Finding the biaxial strain in the (0001) plane that sets the volume per atom of NiS (NiAs type)

This search finds the biaxial strain in the (0001) plane for which the volume per atom of NiS (NiAs type) equals 12.97 Å³ within 0.03 Å³. Calculations: r2SCAN, VASP 6.6.1. We can only run the calculations at -2.4, -1.2, 0, +1.2 and +2.4 %.

At 0 %, the first run gives 13.14 Å³. The value so far is too high. Since stretching a crystal usually gives it more volume, the next setting is -1.2 %. It gives 12.99 Å³. That is close enough to 12.97 Å³. The search stops after two runs.